What pressure brings the lattice parameter a of Ti7C2N5 (C2/m) to 9.8729 Å? We accept anything within 0.0060 Å and find it with PBEsol calculations in VASP. Keep in mind that runs are possible only at 0, 4, 8 and 12 GPa, and at no other setting.

First we try 0 GPa. The result is 9.9193 Å.

Here the physics tells us where to go: pressure usually shortens the lattice parameters. Our value is too high, so we step to 4 GPa and get 9.8739 Å.

That falls within the tolerance, so we are done.